This search finds the pressure that brings the lattice parameter a of ZnHgSe2 (P3m1) to 4.142 Å, with a tolerance of 0.002 Å. All runs were done with PET-MAD-S 1.6 in UPET 0.3.1. Keep in mind that the calculations are available at 0, 0.5, 1 and 1.5 GPa and at no other settings.

Starting at 0.5 GPa, we obtain 4.156 Å. The current value is too high, and pressure usually shortens the lattice parameters. This points to 1.5 GPa as the next setting. The run gives 4.128 Å. Fitting a straight line to the last two runs gives about 1.00 GPa. The nearest available setting, 1 GPa, yields 4.142 Å. That meets the target within the tolerance, which ends the search after three runs.